For GaAlP2 (Cm) we set out to find the share of P replaced by Sb at which its formation energy reaches -0.138 eV/atom, within 0.010 eV/atom, by calculation with PBEsol in VASP. The calculations could only be carried out at 0, 33.3, 50, 83.3 and 100 %, so the answer has to be read from these settings.

We began at 100 % and obtained -0.113 eV/atom. After the first run, made at an extreme of the range, came out too high, the direction of the search was fixed, and the following run at 83.3 % produced -0.139 eV/atom. Since this is within the tolerance, the search was complete.